In-plane stress of Li2NbBiO6 (R-3) as a function of biaxial strain in the (0001) plane

Target: an in-plane stress of -2.3 GPa for Li2NbBiO6 (R-3), within 0.2 GPa. Variable: biaxial strain in the (0001) plane. Method: PET-MAD-S 1.6 in UPET 0.3.1. The calculations can be done at -1, -0.5, +0.5 and +1 % and at no other setting.

First run: +1 %, giving 1.8 GPa. Because more stretching needs more tensile stress and the current value is too high, the next setting to try is -0.5 %. This yields -1.2 GPa.

A straight line through the last two runs reaches the target at about -1.05 %. The nearest available setting is -1 %. It gives -2.4 GPa. The result is close enough to the target -2.3 GPa. No further run is needed.